Here is the question. At which biaxial strain in the (001) plane does the volume per atom of Ni2Pd2SiGe3 (Pm) reach 14.18 Å³, within 0.02 Å³? We answer it with PBEsol calculations in VASP. There are runs at -3, -2, -1 and 0 %. Those are the only settings we can use.

The search begins at -2 %, which gives 14.00 Å³. The value came out too low. What we know is that stretching a crystal usually gives it more volume. So -1 % is the sensible next step. It gives 14.11 Å³. The last two runs define a straight line. That line reaches the target around -0.4 %. So we go to 0 %, which gives 14.23 Å³. The search ends without a match. The results for -1 % and 0 % lie on either side of 14.18 Å³. These settings are neighbours, and neither is within the tolerance. 0 % is closest, with 14.23 Å³. Between them, a straight line crosses the target at about -0.4 %.